## Finding the pressure at which Al3InAs2P2 (Pmm2) reaches a given lattice parameter a

Using r2SCAN in VASP, we search for the pressure at which the lattice parameter a of Al3InAs2P2 (Pmm2) lies within 0.001 Å of 3.988 Å. We are restricted to the settings 0, 0.5, 1 and 1.5 GPa, and no other runs can be performed.

Our first run is made at 0 GPa, and it gives 4.005 Å. So far the value is too high. Since pressure usually shortens the lattice parameters, the next setting should lie on the side that corrects this, and we therefore try 1 GPa, which gives 3.988 Å. Since this is close enough to the target of 3.988 Å, no further runs are needed.